# Tuning the volume per atom of CoPd3Si3Ge (Pm) by pressure

The aim is to find the pressure at which the volume per atom of CoPd3Si3Ge (Pm) reaches 14.41 Å³, within 0.03 Å³. This is determined from PBE calculations in GPAW 26.7.0. No runs can be made at settings other than 0, 2, 4 and 8 GPa.

At 0 GPa, the first calculation gives 14.59 Å³. So far the result is too high. It is known that pressure lowers the volume per atom. This points to 2 GPa as the next setting, and it gives 14.40 Å³.

This meets the target: at 2 GPa, the result is 14.40 Å³, after two runs in total. An interpolation between the runs puts the exact value of 14.41 Å³ at about 1.89 GPa.